## Searching crystals that contain lead for a target minimum direct gap

Among 11 crystals that contain lead, we look for a minimum direct gap of 1.0 eV, with a tolerance of 0.1 eV. The minimum direct gap is calculated with r2SCAN in VASP, one crystal after another. The crystal structures were relaxed beforehand with PBEsol. Each candidate's mean atomic mass is available in advance, as listed below.

| candidate | structure | mean atomic mass (u) |
|---|---|---|
| CsRbPb2Br6 | P4/mmm | 111 |
| ZnPb2SeS2 | P3m1 | 104 |
| ZrSnPb2O6 | I4/m | 72 |
| Rb2CdPbI6 | P4/mmm | 125 |
| CsAgPb2Br6 | P4/mmm | 113 |
| CaHf2PbO6 | Pmm2 | 70 |
| Cs2SnPbI6 | P4/m | 135 |
| ZnPbSeS | R3m | 96 |
| SrSn2PbO6 | P4/mmm | 63 |
| Pb3P2O8 | R-3m | 62 |
| ZrTiGePbO6 | Pmm2 | 51 |

For crystals that contain lead, earlier results suggest that as the mean atomic mass rises, the minimum direct gap tends to fall. That helps in choosing which candidate to try.

The search begins with ZrTiGePbO6. Its calculated minimum direct gap is 3.1 eV.

Too high, so we pick a higher mean atomic mass. For ZnPbSeS, with 96 u, we get 1.1 eV.

So this is the crystal that matches the target of 1.0 eV, and the search ends.